We searched 10 crystals that contain aluminium for an effective electron mass of 1.19 mₑ within 0.01 mₑ, calculating one candidate at a time with LDA in GPAW 26.7.0. These calculations use structures relaxed with r2SCAN.

From earlier calculations, the candidates have the following band gaps:

| candidate | band gap (eV) |
|---|---|
| Al2Ga2SbAs2P (Aem2) | 0.60 |
| Al4CO4 (Cmc2_1) | 3.86 |
| Al6AsP5 (C222) | 1.34 |
| AlGeP (P3m1) | 0.72 |
| Al2GaInN4 (Pm) | 1.73 |
| AlBN2 (P-4m2) | 2.56 |
| LaYAl2O6 (R32) | 4.40 |
| AlInS3 (Cc) | 1.43 |
| AlGa4As5 (R3m) | 0.48 |
| Al4SbAs3 (Amm2) | 0.68 |

Among crystals that contain aluminium, a larger band gap has mostly gone with a larger effective electron mass in earlier results. The choice follows this.

First up is Al4SbAs3: 0.12 mₑ.

Below the target, hence Al4CO4 next, whose band gap of 3.86 eV is larger. Result: 0.40 mₑ.

Since the value is too low, we pick LaYAl2O6 with its larger band gap (4.40 eV) and obtain 1.19 mₑ.

The target, 1.19 mₑ, is met within tolerance, so the search ends with this crystal after three runs.